**Maximum zone-centre phonon frequency without LO shift of LaHg2 (P6/mmm) as a function of biaxial strain in the (0001) plane**

The task is to find the biaxial strain in the (0001) plane at which the maximum zone-centre phonon frequency without LO shift of LaHg2 (P6/mmm) reaches 136.51 cm⁻¹, within 0.90 cm⁻¹. PBEsol calculations in Quantum ESPRESSO provide the answer. We can run calculations only at -3, -2, -1 and 0 %.

The search begins at -1 %, which gives 124.23 cm⁻¹.
The value falls short of the target. A single run gives no direction, so we try -3 % next and get 137.11 cm⁻¹.
The result lies within the tolerance, which ends the search after two runs.